Calculations with PBEsol in GPAW 26.7.0 are used to identify the share of Sc replaced by Al that brings the density of states near the Fermi level of ScRu (CsCl type) to 0.872 states/eV per atom, within 0.006 states/eV per atom. Structural relaxation preceded these calculations and was performed with PBE. The set of permitted settings comprises 0, 33.3, 66.7 and 100 % and nothing beyond these.

The first run, at 66.7 %, gives 0.859 states/eV per atom. The value falls short of the target, but one run gives no indication of the direction to take. A second run at 100 % gives 0.759 states/eV per atom. The previous run departed further from the target. The search accordingly continues at 0 %, in the opposite direction, and returns 0.901 states/eV per atom. According to a linear estimate from the last two runs, the target lies at about 20 %. The calculation is carried out at 33.3 %, the nearest available setting, and produces 0.874 states/eV per atom. The target is thereby reached within the tolerance, and the search closes after four runs.